In this exercise we ask at which share of Y replaced by Lu the volume per atom of YB2 (P6/mmm) reaches 11.20 Å³, within 0.05 Å³. We answer the question with PBEsol calculations in ABINIT 10.8.3. Keep in mind that runs are available only at 0, 33.3, 66.7 and 100 %, so the answer has to be one of these values.

Our first run is at 100 %, and it comes out at 10.85 Å³.

Run one took an extreme setting and fell short. Settings on one side are all that is left. Trying 33.3 % gives 11.52 Å³.

Fitting a straight line through the last two runs, we expect the target at about 65 %, so the next run is at 66.7 %, the nearest possible setting. It gives 11.19 Å³.

This result is within the tolerance, which completes the search.